**Screening crystals of space group Pbcn for a target shear modulus**

Which of 10 crystals of space group Pbcn has a shear modulus of 80.84 GPa, to within 3.00 GPa? To answer this, candidates are calculated one after another with MACE-MPA-0, using MACE.

Earlier calculations give the following values of the volume per atom for the candidates.

| candidate | volume per atom (Å³) |
|---|---|
| ZnTe2O5 | 15.330 |
| In2O3 | 12.809 |
| Ga2O3 | 9.714 |
| Al2O3 | 8.536 |
| Y2O3 | 14.453 |
| Sc2O3 | 11.505 |
| ScTaO4 | 11.809 |
| SnO2 | 12.286 |
| YTaO4 | 13.086 |
| Y2S3 | 24.511 |

Earlier results for crystals of space group Pbcn show that those with a larger volume per atom mostly have a lower shear modulus, and this guides the choice of candidates. The first candidate is ScTaO4, whose shear modulus comes out as 103.96 GPa. Because the result is too high, a candidate with a larger volume per atom followed, namely Y2O3 with 14.453 Å³. The calculated value is 62.81 GPa. A straight line through the last two results places the target at a volume per atom of about 13.295 Å³. Of the remaining candidates, YTaO4 comes nearest, at 13.086 Å³, and it gave 78.70 GPa. This crystal is therefore the one sought, and the search is concluded after three runs.